Selection of a crystal with a given maximum gap near the Fermi level from a set of point defects in crystals that contain copper

A maximum gap near the Fermi level of 0.44 eV, within 0.01 eV, is sought among 8 point defects in crystals that contain copper. For this purpose, the candidates are calculated individually with the unnamed plane-wave code at the r2SCAN+SOC level. The candidates are listed below together with their change in volume per atom, taken from earlier calculations.

| candidate | crystal structure | defect | change in volume (%) |
|---|---|---|---|
| CuAg2PSe4 | I-4 | Ge-doped, cell of 40 atoms | 0.572 |
| GaCuO2 | Pna2_1 | 12.5% Al | −0.823 |
| GaCuSe2 | I-42d | 25% Cd | 6.899 |
| Cu2ZnSnSe4 | I-42m | Ga-doped, cell of 40 atoms | 2.003 |
| Cu2HgGeS4 | Pmn2_1 | Ga-doped, cell of 32 atoms | 0.033 |
| Cu2ZnSnS4 | I-4 | Bi-doped, cell of 40 atoms | 4.121 |
| CdCu2GeS4 | Pmn2_1 | Ga-doped, cell of 32 atoms | 0.092 |
| CuInS2 | I-42d | 25% Ga | −3.142 |

Earlier results for point defects in crystals that contain copper show that those with a larger change in volume per atom mostly have a smaller maximum gap near the Fermi level. This was used to guide the choice of candidates. The first candidate is GaCuSe2 with 25% Cd, for which a maximum gap near the Fermi level of 0.23 eV is obtained. This result is too low, so a crystal with a smaller change in volume per atom is taken next: Bi-doped Cu2ZnSnS4, with a change in volume per atom of 4.121 %. It gives 0.44 eV. This crystal is thus the one sought, and no further candidates were calculated. In total, two runs were made.